The task is to find the biaxial strain in its plane at which HfSnTe2Se2 (single layer) has a mean nearest-neighbour distance of 2.743 Å, allowing a deviation of 0.001 Å. To do so, we perform calculations with PET-OMAD-S in UPET. It should be kept in mind that runs are possible at 0, +1.2, +2.4 and +4.8 % and at no other settings.

We begin at 0 % and obtain 2.736 Å. The current value is too low. From physics we expect the following: stretching a crystal usually moves its atoms apart. Following this, we continue with +2.4 % and obtain 2.750 Å. If we draw a straight line through the last two runs, it meets the target at roughly +1.2 %. We therefore take the nearest available setting, +1.2 %, and obtain 2.743 Å. Since this value is close enough to the target of 2.743 Å, the search is complete. It took three runs.